Which of 14 crystals that contain tin has a density of states near the Fermi level of 0.407 states/eV per atom, within 0.020 states/eV per atom? The density of states near the Fermi level is calculated for one candidate at a time with r2SCAN in the unnamed plane-wave code. The candidates and their volume per atom, as found in earlier calculations, are as follows.

```
candidate          volume per atom (Å³)
InAu6Sn (P-6m2)                  18.920
Fe2NiSn (F-43m)                  13.444
SiGeSn (P3m1)                    25.748
LiOsSn2O6 (Fm-3m)                11.877
CuAg3Pd2Sn2 (Pm)                 16.987
GeSn (wurtzite)                  28.745
Si3Sn2 (R-3m)                    25.571
ZnSnO2 (C2/m)                    13.352
GaSn (I-4m2)                     23.078
Ag5PdSn2 (Pm)                    18.238
Ge5Sn3 (R3m)                     27.435
InNiSn (I4/mmm)                  19.390
Re3Sn (Pm-3n)                    15.998
Cu2SnTe3 (Imm2)                  28.706
```

Earlier results for crystals that contain tin show that those with a larger volume per atom mostly have a lower density of states near the Fermi level. This guides the choice of the next candidate. Starting with CuAg3Pd2Sn2, the density of states near the Fermi level comes out at 0.342 states/eV per atom. That is too low, so a crystal with a smaller volume per atom comes next: Fe2NiSn, whose volume per atom is 13.444 Å³. It gives 0.412 states/eV per atom. Since the value is within the tolerance, this crystal is the answer, and no further crystals need to be checked.